For Na2ZnSiO4 (Pc), the biaxial strain in the (001) plane giving a volume per atom of 13.01 Å³ within 0.03 Å³ is searched for, using MACE-MPA-0 as implemented in MACE. The settings considered here are restricted to -2.4, -1.2, 0, +1.2 and +2.4 %.

Starting at 0 %, the calculation gives 13.12 Å³. It is known that stretching a crystal usually gives it more volume. With the current value too high, the calculation was therefore repeated at −1.2 %, which yielded 12.99 Å³. The result is therefore sufficiently close to the target of 13.01 Å³, and no further runs were needed. An exact value of 13.01 Å³ would correspond, by interpolation between the runs, to roughly −1.02 %.